Among 12 crystals that contain aluminium, which one has a Young's modulus of 234.8 GPa (within 7.0 GPa)? We compute candidates singly with PBEsol in VASP. From earlier calculations we already know the formation energy of every candidate. The table collects these values.

| candidate | formation energy (eV/atom) |
|---|---|
| AlGa3BiSb3 (Pmm2) | -0.06 |
| Al7Sb2As2P3 (R3m) | -0.34 |
| Al3GaIn2As3P3 (Cm) | -0.36 |
| Sc2AlBiO6 (R3) | -2.82 |
| AlGa3Sb2As2 (Pm) | -0.22 |
| Al2GaAs3 (I-4m2) | -0.39 |
| Al2GaInSb4 (P3m1) | -0.08 |
| LaAlInN3 (P3m1) | -0.63 |
| AlGa2SbAs2 (Pmn2_1) | -0.26 |
| Al3GaSbAs3 (Pmm2) | -0.30 |
| Al4GeO8 (C2/m) | -2.82 |
| AlInO3 (P6_3/mmc) | -2.38 |

We let earlier results guide the choice: for crystals that contain aluminium, the Young's modulus is mostly lower where the formation energy is higher. We start with LaAlInN3, which gives 118.9 GPa. We need a lower formation energy and take AlInO3, with -2.38 eV/atom. It returns 237.0 GPa. That matches the target 234.8 GPa within the tolerance, and the search stops at this crystal after two runs.